# Finding the biaxial strain in the (10-10) plane that gives Ta2Nb2CrN5 (P-6m2) a chosen density

I want to find the biaxial strain in the (10-10) plane at which Ta2Nb2CrN5 (P-6m2) has a density of 10.270 g/cm³, within 0.020 g/cm³. For this I use SevenNet-l3i5 in SevenNet. Keep in mind that the only settings I am able to compute are -1.2, 0, +1.2 and +2.4 %.

The first run, at 0 %, gives 10.411 g/cm³.
The value so far is too high. Since stretching a crystal usually lowers its density, I move to +2.4 %, which gives 10.106 g/cm³.
Drawing a straight line through the last two results, I expect the target near +1.1 %. I take the closest available setting, +1.2 %, and get 10.258 g/cm³.
That meets the target 10.270 g/cm³ within the tolerance, and I stop.